At which shear strain between [001] and [100] does the mean nearest-neighbour distance of CaCuO2 (P4/mmm) come to 2.0841 Å, within 0.0008 Å? This is answered with calculations in VASP, using rMS-RPBEl. The available settings are limited to 0, +1.8, +3.6 and +5.4 %.

At 0 %, the first run gives 2.0897 Å.
With the starting setting at the edge of what is available and its result above the target, the search can only proceed in one direction. It moves to +3.6 %, where the calculation returns 2.0786 Å.
A straight line through the last two runs reaches the target at about +1.8 %. The nearest available setting is +1.8 %. It gives 2.0842 Å.
The result falls inside the tolerance. The search is complete.

All runs from this section appear in the table below. They are given in the order in which they were made.

| strain (%) | mean nearest-neighbour distance (Å) |
|---|---|
| 0 | 2.0897 |
| 3.6 | 2.0786 |
| 1.8 | 2.0842 |